At which strain along [111] under uniaxial stress does the electronic permittivity of GaP (zinc blende) reach 10.644, within 0.010? Calculations with PBE in VASP answer this. The available runs use -1, 0, +1 and +2 %, and nothing lies in between.

At -1 %, the first calculation yields 10.585. The search starts at the end of the available range, but the value there is too low. As a result, every remaining candidate lies on one side, and 0 % comes next. It yields 10.640. This lies within the tolerance, so the search stops after two runs.